Screening crystals of space group P-3m1 by volume per atom

Here we search 10 crystals of space group P-3m1 for a volume per atom of 18.45 Å³, to within 0.30 Å³. Each candidate is calculated in turn with PET-OMat-S, using UPET 0.3.1.

The mean atomic mass of each candidate is already known and is listed below.

```
candidate    mean atomic mass (u)
BaGa2H2                        56
La2MgIn9                      111
LiInB2C2                       28
LiAg2                          74
MnFe3Co2                       57
Hf3V3Al6C10                    44
ReW2O9                         58
Ti2VCN2                        31
Li2SnN2                        32
Sc2O3                          28
```

The choice is guided by a trend seen earlier for crystals of space group P-3m1: those with a higher mean atomic mass tend to have a larger volume per atom.

We start with Hf3V3Al6C10. Its volume per atom comes out at 11.07 Å³.

Too low, so the next pick has a higher mean atomic mass. That is La2MgIn9, at 111 u, and it comes out at 26.92 Å³.

The last two results, taken on a straight line, suggest a mean atomic mass of roughly 75 u. Nearest to that among the rest is LiAg2 (74 u), giving 16.89 Å³.

The search ends without a match. Based on the results so far and the rule guiding the search, the wanted crystal should have a mean atomic mass between 74 u and 111 u, but none of the untried candidates falls in that range. The closest result was LiAg2's, at 16.89 Å³. This took three runs in total.